### Finding the pressure that gives Ga3Co2Ir (P4/mmm) a chosen lattice parameter c

We want the lattice parameter c of Ga3Co2Ir (P4/mmm) to come to 8.5014 Å, within 0.0050 Å, and ask which pressure achieves this. The answer comes from PBEsol calculations in VASP 6.6.1. Only the settings 0, 3, 6 and 9 GPa are open to calculation, and no values in between can be tried.

We begin at 0 GPa and obtain 8.6033 Å. So far the value is too high. Physics gives a clear hint here: pressure usually shortens the lattice parameters. Following that hint, we move to 6 GPa and obtain 8.5315 Å.

The last two points, joined by a straight line, reach the target at about 8.5 GPa. At 9 GPa, the nearest setting, the result is 8.4994 Å. This meets the tolerance, and no further runs are needed.